The aim of this numerical experiment is to find the biaxial strain in its plane at which the minimum direct gap of ZnPbTe2 (single layer) reaches 1.214 eV, within 0.010 eV, using PBE calculations in FLEUR. Within the present set of calculations, the setting can take only the values -0.5, 0, +0.5 and +1 %, and values in between are not accessible.

We begin at 0 %, where the calculation yields 1.396 eV. Because the value is too high and the direction of the change is not yet known, a second calculation is carried out at +1 %, giving 1.211 eV. This lies within the tolerance around the target of 1.214 eV, so the search ends here after two runs. If the runs are interpolated, the setting at which the value is exactly 1.214 eV comes to about +0.984 %.